Aim: find the biaxial strain in the (001) plane at which NbC (rock salt) has a product of resistivity and mean free path of 7.237 ×10⁻¹⁶ Ω m², within 0.009 ×10⁻¹⁶ Ω m², using PBEsol in VASP. Runs are possible only at 0, +1, +2 and +3 %.

First run at 0 %: 7.093 ×10⁻¹⁶ Ω m².

The opening run took the outermost setting and fell short of the target. This leaves a single direction open. Moving to +1 % gives 7.184 ×10⁻¹⁶ Ω m².

A straight line through the two latest runs hits the target at about +1.6 %. At +2 %, the nearest available setting, the result is 7.236 ×10⁻¹⁶ Ω m².

This is within tolerance of the target, so the search ends.